The aim is to find the share of Pb replaced by Sn at which PbO2 (rutile) attains a mean nearest-neighbour distance of 2.112 Å, to within 0.005 Å. Calculations with PBEsol in Quantum ESPRESSO 7.5 provide the answer. We restrict the runs to 0, 25, 75 and 100 %, and no intermediate settings are computed.

At 0 %, the first calculation yields 2.172 Å. With the first run at the edge of the range and its value too high, every remaining candidate lies on one side. The search turns to 25 % and obtains 2.110 Å.

This is within the tolerance of the target value, so the search ends. The runs, interpolated, give exactly 2.112 Å at about 24.2 %.